At which pressure does the mean nearest-neighbour distance of RuO2 (rutile) reach 1.9310 Å, within 0.0010 Å? To answer this I ran calculations with PET-OMat-S in UPET 0.3.1. The calculations can only be carried out at 0, 3, 6 and 9 GPa, so the answer is limited to these settings.

The starting point was 0 GPa, where the result was 1.9552 Å. It is known that pressure usually brings the atoms closer together. As the value was too high, the next run used 6 GPa, and the result was 1.9384 Å. Drawing a straight line through the last two results, one arrives at about 8.6 GPa. The closest setting available is 9 GPa, and it gave 1.9309 Å. With this result the target is met within the tolerance, after three runs.